We look for the biaxial strain in the (0001) plane at which W4Se3S5 (P3m1) has a mean nearest-neighbour distance of 2.4075 Å, within 0.0009 Å, and run PET-OMAD-S+D3(BJ) calculations in UPET to find it. Runs exist only at the following settings: -3, -2, -1 and 0 %.

Starting at 0 %, the calculation gives 2.4201 Å. The value so far is too high. Since stretching a crystal usually moves its atoms apart, the search moves to −2 %, which gives 2.4076 Å. This value falls within the tolerance of the target, so the search ends here after two runs.